Finding the biaxial strain in the (0001) plane that gives Si3N4 (P6_3/m) a chosen mean nearest-neighbour distance

The question is this. At what biaxial strain in the (0001) plane does the mean nearest-neighbour distance of Si3N4 (P6_3/m) reach 1.7447 Å, within 0.0006 Å? We answer it with PBE calculations in VASP 6.6.1. Only a fixed set of settings is allowed: 0, +0.5, +1 and +1.5 %.

The first run is at +1 %. It gives 1.7532 Å.

The result so far is too high. Physics gives a guide here: stretching a crystal usually moves its atoms apart. Following it, we choose 0 % and obtain 1.7443 Å. This is within the tolerance, so the search ends.